The task is to locate the biaxial strain in the plane normal to [001] for which the band gap of LiF (rock salt) equals 8.95 eV, with a tolerance of 0.01 eV. All runs use PBEsol in the unnamed plane-wave code. Because the runs were restricted to -3, -2.5, -2, -1.5, -1, -0.5, 0, +0.5, +1, +1.5, +2, +2.5 and +3 %, intermediate settings are not considered here.

The first run, at −1 %, gives 9.14 eV. This is above the target, and a single run does not show in which direction to move, so a second run is made at −1.5 %. It gives 9.18 eV. A straight line through the last two runs reaches the target at about +1.38 %. The nearest available setting is +1.5 %, which gives 8.86 eV. A linear estimate based on the last two results gives about +0.66 %. At +0.5 %, the nearest available setting, the value is 8.99 eV. The last two runs, joined by a straight line, point to roughly +0.81 %. Since +1 % is the nearest setting available, it is calculated next and gives 8.92 eV. The target 8.95 eV falls between the results for +0.5 % and +1 %, which are adjacent settings. Both miss the tolerance. Closest: +1 %, at 8.92 eV. A straight line between the two results crosses the target near +0.79 %.